The aim is to find the biaxial strain in the (0001) plane at which GeSiC2 (R3m) has a band gap of 0.843 eV, within 0.020 eV. Each run is an MS2 calculation in VASP 6.6.1. The structures were relaxed with a different method, PBEsol, before these calculations. The search is limited to the settings 0, +1, +2 and +3 %, since runs are possible there and nowhere else.

At 0 %, the first value is 0.555 eV.

The first run used a setting at one end of the range, and its result was too low. Only settings on one side of it remain. The next run uses +2 % and gives 0.832 eV. This is within the tolerance. The search is complete.